The film height of ZrPtSe3S (single layer) as a function of the biaxial strain in its plane

The aim here is to find the biaxial strain in its plane at which ZrPtSe3S (single layer) has a film height of 3.34 Å, to within 0.01 Å, using PBE in CP2K 2026.2. The choice is restricted to the settings -1.5, -0.75, 0, +0.75 and +1.5 %, since runs are possible at these values only.

A first calculation at 0 % yields 3.31 Å. The result lies below the target. To learn which way to go, we add a run at +0.75 %, which gives 3.29 Å. The result went in the wrong direction. A run at -0.75 %, on the other side, gives 3.34 Å. With the result inside the tolerance around the target of 3.34 Å, the search is complete.